**Search over pressure for a target lattice parameter a in BaCaZr2O6 (P4/mmm)**

Task for BaCaZr2O6 (P4/mmm): tune the pressure until the lattice parameter a hits 4.118 Å, within 0.004 Å. All runs use rigid-ion Morse in LAMMPS 22 Jul 2025. We can run the calculations only at 0, 3, 6 and 12 GPa.

First run at 3 GPa: 4.138 Å. The value so far is too high. Since pressure usually shortens the lattice parameters, the next run moves to 12 GPa, which gives 4.082 Å.

We fit a straight line to the last two runs, which hits the target near 6.2 GPa. The run at 6 GPa, closest to that, gives 4.118 Å. The value is close enough to 4.118 Å, so the search closes after three runs.